Out of 15 crystals that contain oxygen, which one comes to an effective electron mass of 1.50 mₑ, within 0.06 mₑ? We check the candidates one after another with vdW-DF in SIESTA. The crystal structures were relaxed beforehand with r2SCAN, a different method from the one used for these values. Earlier calculations already give the band gap of each candidate, as listed below.

| candidate | structure | band gap (eV) |
|---|---|---|
| HfTiO4 | R-3m | 1.6 |
| KBaGeO3F | P-6m2 | 3.0 |
| HfSiO4 | R-3m | 1.8 |
| ZrHfO4 | R-3m | 3.5 |
| GaInCu2O4 | C2/m | 0.7 |
| Sc3GaO6 | R3 | 4.3 |
| KSrGeO3F | P-6m2 | 2.9 |
| Zr3HfO8 | P1 | 3.7 |
| LaScAl2O6 | Imm2 | 3.7 |
| ScInO3 | R32 | 3.1 |
| CsLaSn2O6 | P4/mmm | 0.9 |
| ScInO3 | R3c | 3.0 |
| Li2GaInO4 | C2/m | 3.1 |
| ZrHf3O8 | P1 | 3.9 |
| AlInO3 | R32 | 2.7 |

Earlier results for crystals that contain oxygen offer a useful guide: those with a larger band gap mostly have a larger effective electron mass as well.

1. GaInCu2O4 goes first, and its effective electron mass comes out at 0.43 mₑ.
2. The value lies below the target. A crystal with a larger band gap should help, so KSrGeO3F (2.9 eV) is next, giving 0.57 mₑ.
3. That falls short of the target, which points to a larger band gap. The choice is ZrHf3O8, with a band gap of 3.9 eV, and it comes out at 1.48 mₑ.

That settles it: this crystal is the one we were after.